Which of 12 crystals that contain tantalum has a density of states near the Fermi level of 0.200 states/eV per atom, within 0.050 states/eV per atom? I calculate the density of states near the Fermi level one candidate at a time with vdW-DF in SIESTA. Earlier calculations supply the following volumes per atom for the candidates.

| candidate | structure | volume per atom (Å³) |
|---|---|---|
| TaNbW2 | F-43m | 17.394 |
| TaN | NiAs type | 11.093 |
| TaNb | P2_1/m | 18.698 |
| HfTaC2 | P-4m2 | 15.333 |
| TaN | WC type | 11.204 |
| TaHgO3 | cubic perovskite | 13.383 |
| TaWO5 | Amm2 | 14.089 |
| ScTa5 | P-62m | 19.609 |
| TaAl3 | I4/mmm | 16.372 |
| TaCdO3 | cubic perovskite | 13.286 |
| Ta2Se5 | Cmmm | 30.539 |
| TaVW2 | Pmmm | 16.402 |

Earlier results for crystals that contain tantalum show that those with a larger volume per atom mostly have a higher density of states near the Fermi level. I use this to guide the choice.

1. Starting with TaVW2, I obtain 0.969 states/eV per atom.
2. Too high. I pick TaN (NiAs type), with a smaller volume per atom of 11.093 Å³, and get 0.167 states/eV per atom.

It matches the target of 0.200 states/eV per atom, and I stop after two runs.